Locating the share of Sn replaced by Pb at which CsSnI3 (P4/mbm) attains a prescribed lattice parameter a

The question here is at which share of Sn replaced by Pb the lattice parameter a of CsSnI3 (P4/mbm) reaches 8.707 Å, within 0.003 Å, and calculations with PET-MAD-S 1.6 in UPET are used to answer it. It should be kept in mind that the available settings are restricted to 0, 25, 50, 75 and 100 %, and no calculation can be performed between or beyond them.

A first calculation at 25 % yields 8.674 Å. The value so far lies below the target, but one run alone does not reveal the direction in which to move, so a second is made at 0 %, giving 8.660 Å. On a linear estimate based on the last two runs the target lies at roughly 84 %. Of the settings available, 75 % comes closest, and there the result is 8.705 Å. The value is within the tolerance, so the search stops at this point.